Using VASP with PBEsol, runs at several values of the pressure are made until the static permittivity of GeO2 (rutile) is within 0.1 of 13.4. Runs are available only at the following settings: 0, 3, 6, 9 and 12 GPa.

At 0 GPa, the starting point, the result is 13.9.

Since the first value, taken at one end of the available settings, was too high, the remaining candidates all lie on a single side. Next comes 3 GPa, and it gives 13.4.

This is close enough to 13.4, so no further runs are needed.